The aim is to find which of 10 crystals that contain tantalum has a volume per atom of 11.12 Å³ within 0.20 Å³. Calculations with PBEsol in the unnamed code treat the candidates one after the other.

The table below lists the mean atomic mass, which we know in advance for all candidates.

```
candidate	mean atomic mass (u)
Ta3IrSi4 (Pm)	105.93
ScTaO4 (C2/c)	48.32
Ti3TaC4 (Pm-3m)	46.57
Ta2Nb2C3 (R3m)	83.39
LuYTa2O8 (C2)	62.81
Ta8Ni3Pt (I4_122)	151.56
Ti2TaMo3 (P4/mmm)	94.09
TaRh6Mo (P-6m2)	111.80
Zr2Ta3NbN6 (P-6m2)	75.19
Ta2NbWMo2 (Cmm2)	138.42
```

For crystals that contain tantalum, a higher mean atomic mass mostly goes with a larger volume per atom in earlier results. We use this trend to choose the next candidate. Our first calculation, for Ti2TaMo3, gives 15.67 Å³. This is too high, so we turn to a crystal with a lower mean atomic mass: Ti3TaC4, with a mean atomic mass of 46.57 u, gives 10.19 Å³. A straight line through the last two results puts the target at a mean atomic mass of about 54.63 u. Of the remaining candidates, ScTaO4 comes closest (48.32 u) and gives 10.86 Å³. This is too low, so we turn to a crystal with a higher mean atomic mass: LuYTa2O8, with a mean atomic mass of 62.81 u, gives 11.89 Å³. The search does not yield a crystal. By the guiding rule and the computed results, a suitable crystal has a mean atomic mass above 48.32 u and below 62.81 u. None of the candidates left untried meets this condition. The nearest value among the results belongs to ScTaO4 and amounts to 10.86 Å³.